So, for Zr4Nb2C3N3 (P-3m1): which strain along [11-20] under uniaxial stress brings its density to 7.146 g/cm³, to within 0.006 g/cm³? We'll work it out with PET-OMat-S, using UPET 0.3.1. The runs are limited to 0, +1.2, +2.4 and +3.6 %, with nothing in between.

Starting at 0 %, we get 7.184 g/cm³. The value so far is too high, and we know that stretching a crystal usually lowers its density. That points us to +2.4 %, which gives 7.104 g/cm³.

If you draw a straight line through the last two points, it reaches the target near +1.1 %. So we go to +1.2 %, the closest available, and get 7.143 g/cm³. This result meets the target within the tolerance, and with three runs made, we're finished.